The aim was to find the pressure at which the lattice parameter a of RbKBrF (Pmmm) came to 3.7410 Å, within 0.0060 Å. The runs used PET-OMAD-S in UPET. Only a fixed set of settings was available for the simulations: 0, 1, 2 and 3 GPa.

A first calculation at 0 GPa yielded 3.7962 Å.

The value so far was too high. Since pressure usually shortens the lattice parameters, the next run used 1 GPa, which gave 3.7440 Å. The value was within the tolerance of the target, which ended the search after two runs.